Picking a crystal from the films that contain rubidium by its ionisation energy

Target: an ionisation energy of 3.9 eV, within 0.2 eV, among 12 films that contain rubidium. Calculations are PBEsol in Quantum ESPRESSO 7.5, one candidate per run.

The band gap for every candidate is known from previous runs. Here they are:

```json
[
  {"candidate": "RbKH2(001)", "crystal structure": "–", "film": "11 Å, Rb at the surface", "band gap (eV)": 2.5},
  {"candidate": "Rb2PdC2(11-20)", "crystal structure": "P-3m1", "film": "8.0 Å", "band gap (eV)": 1.0},
  {"candidate": "RbKPtC2(11-20)", "crystal structure": "–", "film": "10 Å, Rb at the surface", "band gap (eV)": 0.7},
  {"candidate": "RbBa2PCl2(11-20)", "crystal structure": "P-6m2", "film": "4.5 Å", "band gap (eV)": 1.2},
  {"candidate": "Rb2ICl(110)", "crystal structure": "P4/mmm", "film": "8.8 Å", "band gap (eV)": 3.6},
  {"candidate": "Rb2S3(100)", "crystal structure": "Cmc2_1", "film": "3.7 Å", "band gap (eV)": 1.7},
  {"candidate": "RbSn3(0001)", "crystal structure": "P6_3/mmc", "film": "5.4 Å", "band gap (eV)": 0.5},
  {"candidate": "CsRb3CuIrC4(11-20)", "crystal structure": "P3m1", "film": "5.5 Å", "band gap (eV)": 0.4},
  {"candidate": "RbKZn2P2(11-20)", "crystal structure": "–", "film": "8 Å, Rb at the surface", "band gap (eV)": 1.3},
  {"candidate": "RbTcO4(001)", "crystal structure": "I4_1/a", "film": "13.1 Å", "band gap (eV)": 3.6},
  {"candidate": "Rb3Sr3Se2C3O7F3(11-20)", "crystal structure": "–", "film": "8 Å, Se at the surface", "band gap (eV)": 2.8},
  {"candidate": "CsRbCl2(10-10)", "crystal structure": "P-3m1", "film": "12.0 Å", "band gap (eV)": 4.5}
]
```

From what I have seen before for films that contain rubidium, the band gap and the ionisation energy tend to rise together. I pick candidates on that basis. I started with Rb2S3(100) and got 4.6 eV. To bring the value down I chose RbBa2PCl2(11-20), whose band gap of 1.2 eV is smaller. Its result is 3.1 eV. Linear estimate: band gap about 1.5 eV. Nearest remaining: RbKZn2P2(11-20), 1.3 eV. Result: 3.5 eV. I am closing this search without a match. Going by the results so far and the rule I used to pick candidates, the crystal I want should have a band gap between 1.3 eV and 1.7 eV, but none of the untried candidates falls in that range. The closest I got, after three runs, was 3.5 eV, for RbKZn2P2(11-20).